**On the biaxial strain in the (10-10) plane required for a given volume per atom of GaN (wurtzite)**

This problem asks for the biaxial strain in the (10-10) plane that brings the volume per atom of GaN (wurtzite) to 11.59 Å³, within 0.02 Å³. Each run is a Tersoff calculation in LAMMPS. Calculations can be carried out only at the following settings: 0, +0.8, +1.6 and +2.4 %.

The search begins at 0 %, where the result is 11.38 Å³. The result so far is too low, and since stretching a crystal usually gives it more volume, the setting +1.6 % is the appropriate next step. It gives 11.60 Å³. The result agrees with the target of 11.59 Å³ within the tolerance, so the search is complete after two runs. If interpolated between the runs, the setting for exactly 11.59 Å³ is about +1.527 %.